The question addressed here is which biaxial strain in the (001) plane gives TaNb5N6 (Cm) a density of 9.618 g/cm³, with a tolerance of 0.030 g/cm³. The answer is obtained from PBE calculations in Quantum ESPRESSO 7.5. Calculations are available only at the following settings: -1.5, 0, +1.5 and +3 %.

A first calculation is carried out at 0 %. It gives 9.419 g/cm³.

The present value is too low. As stretching a crystal usually lowers its density, the appropriate next setting is -1.5 %. The calculation at this setting gives 9.609 g/cm³. The run at -1.5 % gives 9.609 g/cm³, which satisfies the target of 9.618 g/cm³. The search is complete after two runs.